Selecting among crystals of space group P-62m by density

Which of 14 crystals of space group P-62m reaches a density of 3.665 g/cm³, within 0.200 g/cm³? Candidates are calculated one after another with r2SCAN+rVV10 in the unnamed plane-wave code. Known mean atomic mass for all candidates is listed below.

```
candidate    mean atomic mass (u)
Ti5Nb                        55.4
Ca3Ag3SbAs2                  79.5
HfTiSi                       84.8
TiTaSi                       85.6
ZrTi5                        55.1
Ti3W2MoSe12                  86.4
TiNiGe                       59.7
Cu2Si                        51.7
Si3Ge2SnC6                   35.0
Si3GeSn2C6                   38.9
CoRu2                        87.0
AlB5N6                       13.8
TiCoSi                       45.0
Pd2Si                        80.3
```

In earlier results for crystals of space group P-62m, the mean atomic mass and the density mostly rise together. A candidate with a higher mean atomic mass is therefore expected to have a higher density.

Candidate one, ZrTi5, yields 5.030 g/cm³.

The value is too high. Si3GeSn2C6, whose mean atomic mass is lower at 38.9 u, gives 3.958 g/cm³.

Linear estimate: mean atomic mass near 34.5 u. The nearest remaining candidate, Si3Ge2SnC6 at 35.0 u, gives 3.720 g/cm³.

The target is met within the tolerance, and this crystal ends the search.